The aim was to find the share of Al replaced by In at which AlN (zinc blende) has a density of 4.111 g/cm³, to within 0.300 g/cm³, using N12 calculations in VASP. Calculations are available only at 0, 25, 50, 75 and 100 %, so the answer is limited to these settings.

We started at 50 %, which gives 5.639 g/cm³. As the result is too high and the direction is not yet known, a second run at 0 % followed, giving 3.366 g/cm³. From a straight line through the two latest points, the target should lie at about 16 %. The closest setting, 25 %, gives 4.643 g/cm³. None of the available settings gives a result within the tolerance of the target. The target, 4.111 g/cm³, sits between the results at the adjacent settings 0 % and 25 %. The closer one is 25 %, at 4.643 g/cm³, and linear interpolation places the target at roughly 15 %.

For reference, the runs just described are summarised below in the order in which they were performed.

```
share replaced (%),density (g/cm³)
50,5.639
0,3.366
25,4.643
```